Target: a minimum direct gap of 8.51 eV (within 0.02 eV) for SiO2 (I-42d). The biaxial strain in the (110) plane is varied and each setting is calculated with G0W0@PBE in VASP. Before these calculations, all structures had been relaxed with HSE06. Calculations are available only at 0, +1.5, +3 and +4.5 %.

First run: 0 %, giving 8.94 eV. A value above the target at the end of the range leaves only one direction open. The run with +1.5 % comes next and gives 8.82 eV. A linear estimate through the last two points gives about +5.4 %, so the next run is at +4.5 %. It yields 8.50 eV. The result lies within the tolerance, and the search stops here.